How to set the biaxial strain in the (0001) plane so that NiSe (NiAs type) reaches a chosen density of states near the Fermi level

We want the biaxial strain in the (0001) plane at which NiSe (NiAs type) has a density of states near the Fermi level of 0.69 states/eV per atom, give or take 0.01 states/eV per atom. The runs below use PBEsol in GPAW 26.7.0. For this one, runs can be done at -2, -1, 0, +1 and +2 % and nowhere in between.

I started at 0 %, which gives 0.63 states/eV per atom. This falls short of the target. To find out which way to move, the next run is at −1 %, and it comes out at 0.61 states/eV per atom.

A straight line through the last two runs reaches the target at about +3.0 %. The nearest available setting is +2 %, which gives 0.69 states/eV per atom. That meets the target within the tolerance, and the search ends here.